Strain along [001] under uniaxial stress and the minimum direct gap of B4SbAsP2 (Pmm2)

Target: a minimum direct gap of 0.92 eV within 0.01 eV for B4SbAsP2 (Pmm2). Variable: strain along [001] under uniaxial stress. Calculations: r2SCAN, VASP. Only the settings -1, 0, +1 and +2 % are available for calculation.

First result, at 0 %, is 0.95 eV. Above the target, with no direction known from a single run. Run 2, at +1 %: 0.98 eV. The last two runs, joined by a straight line, put the target near −1.0 %. Run at −1 %, the closest available: 0.92 eV. That meets the target of 0.92 eV within the tolerance, so no further run is needed.